PdPtAsI (single layer): setting the film height through the choice of biaxial strain in its plane

The aim was a film height of 3.520 Å for PdPtAsI (single layer), to within 0.009 Å, by adjusting the biaxial strain in its plane. The calculations used PBEsol in CP2K. Runs are possible at -1, 0, +1 and +2 % and at no other settings.

At +2 %, the calculation gives 3.467 Å. Since the starting point was an extreme setting and the result was too low, the search can only move in one direction. The next candidate is +1 %, and it yields 3.522 Å. The result is within the tolerance, which ends the search after two runs.